Adjusting share of Mn replaced by W to reach a target volume per atom in Mn2CoNi (Pmmm)

Target for this search: a volume per atom of 11.9 Å³ for Mn2CoNi (Pmmm), within 0.1 Å³, set by choosing the share of Mn replaced by W. The runs are done with LDA in VASP. At present, the calculations can be carried out at 0, 50, 75 and 100 % only.

The search begins at 50 %, which gives 11.3 Å³. That is too low, and one run does not show which way to go, so a second run follows at 0 %. It gives 9.9 Å³. Next, 75 % is chosen as the setting nearest to 71 %, where a straight line through the last two runs meets the target. It gives 11.9 Å³. Here the result falls within the tolerance around the target 11.9 Å³, and the search ends.